Calculations with PBE+D3(BJ) in GPAW 26.7.0 were run to find the biaxial strain in the (0001) plane that brings the volume per atom of MgI2 (R-3m) to 32.821 Å³, within 0.060 Å³. Calculations can only be run at -2.4, -1.6, -0.8 and 0 %.

A first run at 0 % results in 33.629 Å³. So far the value is too high. Since stretching a crystal usually gives it more volume, the next setting lies on the side that corrects this, and -1.6 % gives 32.836 Å³. Since the result falls within the tolerance of the target, the search ends.